Looking for the right shortest interatomic distance among crystals of space group P6_3/mmc

Using r2SCAN in the unnamed plane-wave code, we look for a crystal with a shortest interatomic distance of 2.576 Å, within 0.050 Å, among 11 crystals of space group P6_3/mmc. The candidates are calculated one by one.

Before starting, here is the mean atomic mass of every candidate:

```
candidate  mean atomic mass (u)
K3P                       37.07
Ti3Al                     42.65
La                       138.91
PbS                      119.63
Ni2Ge                     63.34
Si                        28.09
Ge                        72.63
LiNbSe2                   64.45
V2AlC                     35.22
Cu3Sn                     77.34
Ti3SiC2                   32.62
```

We pick candidates with one trend in mind. In earlier results for crystals of space group P6_3/mmc, a higher mean atomic mass mostly came with a larger shortest interatomic distance.

1. First we calculate La and obtain 3.718 Å.
2. We need a lower result, which points to a lower mean atomic mass. Ni2Ge, with 63.34 u, gives 2.298 Å.
3. From a linear estimate based on the last two runs, the target should lie at a mean atomic mass near 78.13 u. The closest candidate left is Cu3Sn, with 77.34 u. Its result is 2.570 Å.

This is within the tolerance, so this crystal is the one we were looking for.